Locating a crystal of required band gap among crystals of four elements

Among 13 crystals of four elements we look for a crystal whose band gap is 3.695 eV to within 0.100 eV. Each candidate is calculated separately with r2SCAN+rVV10, using VASP 6.6.1. All calculations used structures previously relaxed with r2SCAN. The following table gives the known mean atomic mass of every candidate.

```
candidate,structure,mean atomic mass (u)
HfGe2SnO8,I-4,47.54
HfTi2TaO8,Imm2,48.60
In6Sb3As2P,Cm,102.92
PtRuSiGe,P2_1,99.22
AlIn4P4N,R3m,62.42
Al3BiSbAs,P3m1,81.10
Ba2TaBiO6,R-3,76.06
K2LiLuCl6,R-3m,47.28
HfMoN2O2,C2/m,55.74
ZrHfSiO6,P3m1,43.75
CsSnI2Br,P4/mmm,117.06
LaYAl2O6,P4/mmm,37.78
AlIn2SbN2,Imm2,67.73
```

For crystals of four elements, earlier results suggest that a higher mean atomic mass usually comes with a smaller band gap, so the choice follows that trend.

The calculation for ZrHfSiO6, the first candidate, gives a band gap of 2.857 eV.

The result is below the target. The next candidate should have a lower mean atomic mass, and LaYAl2O6 (mean atomic mass 37.78 u) gives 3.658 eV.

Since this value is within the tolerance of the target, the crystal is the one sought, found after two runs.